This memo records a search for the biaxial strain in the (001) plane at which TaW3Si8 (Pmmm) reaches a mean nearest-neighbour distance of 2.6003 Å, give or take 0.0010 Å. All runs use PBEsol in SIESTA 5.4.2. I can run the calculation at 0, +1, +2 and +3 % and at no other setting.

A first calculation at 0 % yields 2.6208 Å.
The first run was at the end of the setting range, and its value was too high. With only one direction left, I moved to +1 %, which gave 2.6204 Å.
The direction was right, but the step was too short. The next run is at +3 %, with 2.6004 Å.
That meets the target within tolerance. I ended the search after three runs.